The lattice parameter c of crystals with the wurtzite structure and a search for a chosen value

Here we search 9 crystals with the wurtzite structure for one whose lattice parameter c comes to 5.7762 Å within 0.0600 Å. Calculations with PW91 in SIESTA 5.4.2 are run for one candidate at a time. We do not need to calculate the mean atomic mass, because it is already known for all candidates, and the table lists it.

| candidate | mean atomic mass (u) |
|---|---|
| MgTe | 76 |
| ZnTe | 96 |
| InN | 64 |
| GaAs | 72 |
| SiGe | 50 |
| GaN | 42 |
| InAs | 95 |
| CdO | 64 |
| SiSn | 73 |

To choose among the candidates, we relied on a trend seen in earlier results for crystals with the wurtzite structure: a higher mean atomic mass mostly goes with a larger lattice parameter c. First we calculate ZnTe, which gives 7.0999 Å. Since we are above the target, we look for a lower mean atomic mass. For InN it is 64 u, and the result is 5.8356 Å. This crystal is therefore the one we set out to find, with 5.7762 Å as the target, and no further candidates needed checking.